For TiSiO4 (F-43m), the pressure is varied until the calculated minimum direct gap equals 7.222 eV within 0.004 eV. All runs use G0W0@PBE in VASP. All structures had first been relaxed using PBEsol, and these calculations start from the relaxed geometries. Calculations are available only at the settings 0, 2, 4 and 6 GPa.

A first calculation at 0 GPa gives a value of 7.160 eV. The result of the first run, made at an end of the range, is too low. Only settings on one side are left, and 2 GPa comes next, giving 7.197 eV.

A straight line through the last two runs reaches the target at about 3.4 GPa. The nearest available setting is 4 GPa, which gives 7.221 eV. This is close enough to the target of 7.222 eV, and the search stops.